# Identifying a crystal of specified surface energy among films that contain indium

Among 9 films that contain indium, one with a surface energy within 0.05 J/m² of 0.33 J/m² is sought. Calculations are performed with PBEsol in GPAW 26.7.0 for a single candidate at a time. The table below lists the mean nearest-neighbour distance of the candidates, taken from earlier calculations.

| candidate | crystal structure | film | mean nearest-neighbour distance (Å) |
|---|---|---|---|
| GaInSeS(100) | Pmn2_1 | 7.7 Å | 2.410 |
| AlInAs2(11-20) | R3m | 6.2 Å | 2.494 |
| InTlS2(11-20) | R-3m | 7.7 Å | 2.632 |
| InTlTe2(101) | I4/mcm | 10.8 Å | 2.894 |
| In2Au(110) | antifluorite | 11.5 Å | 2.812 |
| LuInCu2(110) | Heusler | 9.1 Å | 2.747 |
| In2IBr(010) | Amm2 | 9.3 Å | 3.029 |
| GaInBi2(001) | P-4m2 | 14.3 Å | 2.993 |
| AlInO3(11-20) | R3c | 10.3 Å | 1.917 |

In earlier results for films that contain indium, the crystals with a larger mean nearest-neighbour distance mostly have a lower surface energy. The search makes use of this. The first calculation, for AlInAs2(11-20), gives 0.69 J/m². Since the result is too high, the search moves to a larger mean nearest-neighbour distance. The candidate In2Au(110), whose mean nearest-neighbour distance is 2.812 Å, gives 0.74 J/m². The result for In2Au(110) moved away from the target, contrary to the rule of thumb. The mean nearest-neighbour distance is evidently not the only factor, and the search continues. Since the result is too high, the search moves to a larger mean nearest-neighbour distance. The candidate In2IBr(010), whose mean nearest-neighbour distance is 3.029 Å, gives 0.15 J/m². According to a linear estimate based on the last two results, the target corresponds to a mean nearest-neighbour distance of about 2.963 Å. GaInBi2(001), at 2.993 Å, is the closest candidate remaining and gives 0.29 J/m². This crystal therefore meets the target of 0.33 J/m², and the search concludes after four runs.